Which pressure gives Ge4Te3Se (Pm) a mean nearest-neighbour distance of 2.6983 Å, within 0.0020 Å? Runs with HSE06 in VASP 6.6.1 settle the question. Calculations are available only at the following settings: 0, 2, 4 and 6 GPa.

Starting at 2 GPa, the value comes out as 2.7015 Å. It is known that pressure usually brings the atoms closer together. As the value is too high, the search moves to 6 GPa and obtains 2.6859 Å. With the target between the values at 2 GPa and 6 GPa, the search moves to 4 GPa, which gives 2.6925 Å. No available setting meets the target of 2.6983 Å. The results for the neighbouring settings 2 GPa and 4 GPa bracket it, but neither lies within the tolerance. The closest is 2 GPa, with 2.7015 Å. A straight line between the two results reaches the target at about 2.7 GPa.